# Biaxial strain in the (11-20) plane as a means of fixing the volume per atom of WSi2 (P6_222)

The question is at which biaxial strain in the (11-20) plane the volume per atom of WSi2 (P6_222) comes to 13.55 Å³ to within 0.04 Å³. It is answered by calculations with PBEsol in SIESTA 5.4.2. The protocol allows calculations at -2, -1, 0, +1 and +2 % and at no intermediate or further settings.

First setting: +2 %. Result: 13.77 Å³. At this stage the result is too high, and stretching a crystal usually gives it more volume. Setting +1 % is therefore run next. It gives 13.56 Å³. This is within the tolerance, and the search ends.